## Which of the crystals of three elements has the band gap we want

Calculations with PBEsol+D3 in GPAW 26.7.0, made one candidate at a time, are used to find which of 12 crystals of three elements reaches a band gap of 0.671 eV, within 0.100 eV. Each structure had first been relaxed with PBE+D3(BJ), a separate method from that used for the calculations themselves.

The mean atomic mass of each candidate is already known, and is listed below.

```
candidate  structure  mean atomic mass (u)
AlBN2          P-3m1                    16
Mg2H2O3        P-3m1                    14
Mg2SnBr6        C2/m                    72
MgSnO2          P4mm                    44
Bi2TeSe2        R-3m                   141
MgB2Br8        P-3m1                    62
Sb8Se5S7          Pm                    80
Cu2SbBr         P3m1                    82
ZnI2O6            P3                    46
As4P3Cl3          Pc                    50
InBiSe3       P2_1/m                   112
BPO4            I222                    18
```

Previous results for crystals of three elements suggest a useful rule: where the mean atomic mass is higher, the band gap is mostly smaller. The search makes use of this.

For AlBN2, the first crystal calculated, the band gap is 2.104 eV.

To bring the value down, the next choice has a higher mean atomic mass: As4P3Cl3, at 50 u, giving 0.677 eV.

That settles it: this is the crystal that meets the target of 0.671 eV.